The aim is to find the strain along [11-20] under uniaxial stress that gives AlAs (wurtzite) a band gap of 1.574 eV, to within 0.020 eV. Runs with PBEsol in the unnamed plane-wave code settle the question. Runs are available only at the following settings: -3.6, -2.4, -1.2 and 0 %.

The first calculation is done at -2.4 % and comes out at 1.417 eV.

The result falls short of the target. A second run at 0 % is needed to see which way to go, and it gives 1.621 eV.

Since the target falls between the values at -2.4 % and 0 %, -1.2 % is tried next. The result is 1.531 eV.

No setting meets the tolerance. The target of 1.574 eV lies between the results for -1.2 % and 0 %, but neither is close enough. The closest is -1.2 %, with 1.531 eV. A straight line between the two results reaches 1.574 eV at about -0.6 %.

All runs from this section are collected below, in the order in which they were made.

| strain (%) | band gap (eV) |
|---|---|
| -2.4 | 1.417 |
| 0 | 1.621 |
| -1.2 | 1.531 |